# Finding a target volume per atom among crystals with the cubic perovskite structure that contain sulfur

Using PBE in VASP 6.6.1, I calculate the volume per atom of 10 crystals with the cubic perovskite structure that contain sulfur one by one until one comes to 20.6 Å³, within 0.3 Å³. Below is the mean atomic mass of all candidates, known before the search.

\begin{tabular}{lr}
\hline
candidate & mean atomic mass (u) \\
\hline
PdRuS3 & 60.7 \\
SiSbS3 & 49.2 \\
NbInS3 & 60.8 \\
CdGeS3 & 56.2 \\
TaCrS3 & 65.8 \\
MgVS3 & 34.3 \\
InAsS3 & 57.2 \\
LaRhS3 & 67.6 \\
ZrFeS3 & 48.6 \\
ScTlS3 & 69.1 \\
\hline
\end{tabular}

Among crystals with the cubic perovskite structure that contain sulfur, earlier results show that a higher mean atomic mass mostly comes with a larger volume per atom. So I use the mean atomic mass to decide which candidate to try.

Starting with InAsS3, I find 22.2 Å³.

I need a lower value, so I go to a crystal with a lower mean atomic mass. For SiSbS3, with 49.2 u, I get 19.1 Å³.

By a straight line through the two latest results, the target should lie at a mean atomic mass near 53.1 u. The remaining crystal closest to this is CdGeS3 (56.2 u). Its result is 21.3 Å³.

After three runs, I have not found the crystal I am looking for. The results so far and the rule that guided the search put its mean atomic mass between 49.2 u and 56.2 u, but none of the candidates I have not yet tried falls in that range. The closest result was for CdGeS3, at 21.3 Å³.